To see at which biaxial strain in the (10-10) plane CdZnS2 (P3m1) attains a density of 4.38 g/cm³, within 0.01 g/cm³, we run a sequence of calculations with r2SCAN in VASP. It is worth stating the constraint explicitly: the only settings available for runs are -2.4, -1.2, 0, +1.2 and +2.4 %.

At 0 %, the starting point, the result is 4.48 g/cm³. The value so far is too high. Since stretching a crystal usually lowers its density, the next setting should lie on the side this indicates, and so we take +1.2 %, which gives 4.43 g/cm³. If we draw a straight line through the last two points, it meets the target near +2.4 %. We take +2.4 %, the closest setting we have, and obtain 4.38 g/cm³. This is within the tolerance, and the search is complete after three runs.